Setting the lattice parameter a of Ni3Si (Cu3Au type) by pressure

Task: find the pressure at which the lattice parameter a of Ni3Si (Cu3Au type) reaches 3.436 Å, within 0.001 Å. Calculations use PET-MAD-S 1.6 in UPET. Runs are possible at 0, 1.5, 3 and 6 GPa only.

The first run is at 0 GPa. It gives 3.465 Å. It is known that pressure usually shortens the lattice parameters. The value is too high, so 3 GPa is the next setting. It gives 3.450 Å. A straight line through the last two runs reaches the target at about 5.8 GPa. The nearest available setting is 6 GPa. It gives 3.435 Å. This is within the tolerance. The search ends after three runs.